For GaSb (zinc blende), the thickness of a film with (110) faces is sought that gives a surface energy of 0.363 J/m², with a tolerance of 0.005 J/m². All runs use PBE in VASP. No setting other than 4.4, 8.8, 13.2 and 17.6 Å can be used in the runs.

At 13.2 Å the first result is 0.457 J/m². The value exceeds the target, and one run does not show which way to go, so 8.8 Å is tried next. It gives 0.447 J/m².

Right direction, insufficient step. Next run at 4.4 Å: 0.363 J/m². The result agrees with the target of 0.363 J/m² to within the tolerance, so the search is complete after three runs.